# Screening of crystals of space group R32 for a chosen minimum direct gap

Among 11 crystals of space group R32, we search for one with a minimum direct gap of 2.4 eV within 0.1 eV. Candidates are computed one by one using PBEsol in VASP 6.6.1.

For each candidate, the mean nearest-neighbour distance from earlier calculations is shown below.

| candidate | mean nearest-neighbour distance (Å) |
|---|---|
| LaIn2BiO6 | 2.179 |
| Al3InO6 | 1.896 |
| NaLiBi2O6 | 2.083 |
| LaLuAl2O6 | 1.971 |
| MgHfAl2O6 | 1.904 |
| LaSc2InO6 | 2.087 |
| NaLiNb2O6 | 2.017 |
| Al2PbB2O7 | 1.553 |
| LaSc2SbO6 | 2.119 |
| SrSc2B2O7 | 1.604 |
| LaScO3 | 2.179 |

For crystals of space group R32, earlier results show that a larger mean nearest-neighbour distance mostly goes with a smaller minimum direct gap. This trend guides the choice of the next candidate.

The calculation for Al2PbB2O7 comes first and returns 4.6 eV.

Since the value is too high, Al3InO6 is tried next, having a larger mean nearest-neighbour distance of 1.896 Å. It yields 3.7 eV.

Next is NaLiBi2O6, whose mean nearest-neighbour distance of 2.083 Å is larger. Its result is 0.6 eV.

The linear estimate for mean nearest-neighbour distance is about 1.974 Å. Of the remaining candidates, LaLuAl2O6 (1.971 Å) is nearest and returns 5.0 eV.

Next comes NaLiNb2O6, whose mean nearest-neighbour distance of 2.017 Å is closest to the linear estimate of 2.037 Å. Its result is 2.4 eV.

The result matches the target of 2.4 eV, so this crystal is the one sought.